The aim here is to find which of 11 crystals that contain hafnium has a band gap of 4.1 eV within 0.2 eV, calculating the band gap with rev-vdW-DF2 in VASP for one candidate at a time. Each structure entered these calculations after a prior relaxation with PBE.

For every candidate, the table below gives the mean atomic mass, which was known beforehand.

| candidate | mean atomic mass (u) |
|---|---|
| HfTa2NbN4 (P3m1) | 86 |
| HfWO5 (Pm) | 63 |
| ZrHfO4 (Pmmn) | 56 |
| ZrHfSi2O8 (I-4m2) | 38 |
| ZrHf3O8 (P4/mmm) | 63 |
| Zr3HfSe8 (I-42m) | 90 |
| HfCrCN (R3m) | 64 |
| HfTiPb2O6 (P4mm) | 74 |
| HfTa2NbSi4 (Pmm2) | 93 |
| Hf5GeN8 (I-4) | 77 |
| BaSrHf2O6 (Fm-3m) | 68 |

For crystals that contain hafnium, previous results indicate that the band gap is mostly smaller when the mean atomic mass is higher, and the search made use of this. The search begins with Zr3HfSe8, which gives a band gap of 0.6 eV. Being too low, the result leads to ZrHfO4, a candidate with a lower mean atomic mass of 56 u. Its calculation gives 4.2 eV. This crystal meets the target within the tolerance and ends the search.